The exercise asked at which biaxial strain in the (0001) plane the density of TaS2 (R-3m) reached 7.49 g/cm³, within 0.01 g/cm³. Calculations with vdW-DF-C09 in SIESTA were used to answer it. Only -1.5, -1, -0.5 and 0 % were open to calculation, so the answer had to be chosen from among these values.

Starting at 0 %, we found 7.32 g/cm³.
The result so far was too low. Since stretching a crystal usually lowers its density, the next run used −0.5 %, which gave 7.37 g/cm³.
From the last two runs, a linear estimate put the target at about −1.70 %. The nearest setting we could use was −1.5 %. It gave 7.49 g/cm³.
The result was close enough to 7.49 g/cm³, within the tolerance, and the search stopped here.